Single layers: finding a crystal by its band gap

The question: which of 17 single layers has a band gap of 1.28 eV, within 0.10 eV? The band gap is calculated with r2SCAN+D3(BJ) in VASP, for one candidate at a time.

Below is the mean nearest-neighbour distance for each candidate. These values come from earlier calculations.

| candidate | mean nearest-neighbour distance (Å) |
|---|---|
| TiTe2 | 2.7690 |
| Ga3In3Se4S2 | 2.4721 |
| HfTe2 | 2.8828 |
| IrO2 | 2.0187 |
| TaTeS | 2.5787 |
| ZrHf2Te2S4 | 2.6119 |
| Al8Te2Se3S3 | 2.4234 |
| W3MoTeS7 | 2.4263 |
| Bi3Se4 | 2.8991 |
| PtSe2 | 2.5081 |
| Ga2SeS | 2.3933 |
| ZnPS3 | 2.1285 |
| SnF4 | 1.9495 |
| Hf2SnS6 | 2.5208 |
| ZrSn3Se8 | 2.7099 |
| Sb4Se3S3 | 2.5567 |
| GaInO2 | 2.0231 |

Earlier results for single layers show a pattern. Those with a larger mean nearest-neighbour distance mostly have a smaller band gap. This guides our choice.

Our first choice is PtSe2. The calculation gives 1.57 eV. That is too high. So we pick a crystal with a larger mean nearest-neighbour distance: TaTeS, whose mean nearest-neighbour distance is 2.5787 Å. It gives 0.00 eV. A straight line through the last two results puts the target at a mean nearest-neighbour distance of about 2.5211 Å. Of the candidates left, Hf2SnS6 comes nearest, at 2.5208 Å, and it gave 1.46 eV. The last two results, joined by a straight line, point to a mean nearest-neighbour distance of roughly 2.5279 Å. Next: Sb4Se3S3 (2.5567 Å), result 1.30 eV. This crystal meets the target of 1.28 eV. The search is complete.